The target is a mean nearest-neighbour distance of 1.606 Å for SiO2 (P3_121), with a tolerance of 0.001 Å. The pressure is varied between runs, each calculated with PET-MAD-S 1.6 in UPET. At settings other than 0, 5, 10 and 20 GPa, no runs could be done.

The calculation at 0 GPa serves as a starting point and gives 1.613 Å.

The current result is too high, and pressure usually brings the atoms closer together. This fixes the side on which the next setting is chosen. At 5 GPa the calculation gives 1.606 Å.

With this value the tolerance is met, and the search is complete.